Calculations with PET-OMat-S in UPET 0.3.1 were used to find at which share of Te replaced by Se the lattice parameter a of Li2AlGaTe4 (Pc) came to 7.24 Å, within 0.02 Å. Only 0, 37.5, 50, 75 and 100 % were available as settings for the runs.

The first run, at 50 %, gave 7.18 Å. The value fell short of the target, and one run alone gave no direction. A run at 37.5 % followed and gave 7.24 Å. This met the target within the tolerance. In all, two runs were made.